Finding the right pressure for a chosen change in volume per atom in NiAuSi4 (P4/mmm)

At which pressure does the change in volume per atom of NiAuSi4 (P4/mmm) reach -1.09 %, within 0.10 %? Calculations with PBEsol in VASP can answer this. Runs were possible at a fixed set of settings only. These were 1.5, 3, 4.5 and 6 GPa.

We start at 3 GPa. The result is -2.13 %. This falls short of the target. A single run cannot show the trend, so we test 4.5 GPa. It gives -3.11 %. Draw a straight line through the last two points. It reaches the target near 1.4 GPa. At 1.5 GPa, the nearest option, the result is -1.10 %. The value is within the tolerance. No further runs are needed.